GaAl3N4 (R-3m), in-plane stress. Want 4.5 GPa, within 0.9 GPa. Will scan biaxial strain in the (11-20) plane. PBE calculations in VASP 6.6.1. The available settings are -1.5, -0.75, +0.75 and +1.5 %. Nothing in between can be run.

Run 1, at −0.75 %, gives −4.7 GPa. Value too low at this point. More stretching needs more tensile stress, so we try +0.75 % next. The run gives 4.5 GPa. This meets the target of 4.5 GPa. Done after two runs.